The aim is to find, among 8 crystals of space group C2/m, one with a band gap of 1.3 eV ± 0.1 eV. Candidates are calculated one by one with optB86b-vdW in VASP. All structures had first been relaxed using r2SCAN+D3(BJ). The candidates and their known mean atomic mass are listed here.

| candidate | mean atomic mass (u) |
|---|---|
| As2Te3 | 106.53 |
| BiSbS3 | 85.38 |
| PtSn2S6 | 69.43 |
| InSbS | 89.55 |
| TaSn3Se8 | 97.40 |
| AsPTe3 | 97.74 |
| NbTe2 | 116.04 |
| TiGeTe6 | 110.76 |

The choice is guided by earlier results for crystals of space group C2/m. In these, the band gap is mostly smaller where the mean atomic mass is higher.

The first candidate is NbTe2. Its band gap comes out at 0.0 eV. To bring the value up, a crystal with a lower mean atomic mass is chosen. This is PtSn2S6 (69.43 u), which gives 1.3 eV. PtSn2S6 satisfies the target with 1.3 eV. The search ends after two runs.